Calculations with PBE in FLEUR MaX-R8.1 were used to find the strain along [11-20] under uniaxial stress at which the Fermi velocity of CrNiTe2 (P-3m1) came to 3.88 ×10⁵ m/s, to within 0.01 ×10⁵ m/s. The calculations used structures previously relaxed with PBEsol. Runs were available for -3, -1.5, 0, +1.5 and +3 %, and only for these.

The run at 0 % came first and yielded 3.92 ×10⁵ m/s. The first value exceeded the target, and a second run at -1.5 % was needed to find the direction. It gave 3.95 ×10⁵ m/s. From the last two runs, a linear estimate placed the target near +2.0 %. Since +1.5 % was the closest available setting, it was used, giving 3.88 ×10⁵ m/s. With this the target of 3.88 ×10⁵ m/s was met within the tolerance, and the search stopped.